Target for this series: a lattice parameter a of 4.1543 Å for Ba2AuSbS4 (Pmmm), within 0.0030 Å, by adjusting the pressure. Calculations are done with r2SCAN+D3(BJ) in VASP 6.6.1. The accessible settings are limited to 0, 0.5, 1 and 1.5 GPa, and the answer is therefore confined to these values.

A first calculation was made at 0 GPa. It gave 4.1745 Å.

Given that pressure usually shortens the lattice parameters, a value that is too high indicates on which side the next setting should lie. Accordingly, 1 GPa was chosen and gave 4.1379 Å.

A linear estimate from the last two results places the target near 0.55 GPa. The run at 0.5 GPa, the closest setting available, gave 4.1545 Å.

The result agrees with the target of 4.1543 Å within the tolerance, so no further runs are needed. The search took three runs.